### Search over biaxial strain in the (0001) plane for a target minimum optical phonon frequency of NbN (WC type)

Calculations with PBEsol, performed in VASP 6.6.1, were used to establish at which biaxial strain in the (0001) plane the minimum optical phonon frequency of NbN (WC type) came to 513.0 cm⁻¹ within a tolerance of 2.0 cm⁻¹. The calculations were restricted to -1, 0, +1 and +2 %, and no other settings were available.

The search began at -1 %, where the result was 537.8 cm⁻¹. Because the opening run sat at an extreme of the range and its result exceeded the target, the search continued from the one side left open. Setting +1 % was tried next and yielded 513.0 cm⁻¹. As this was within the tolerance, the search stopped at that point.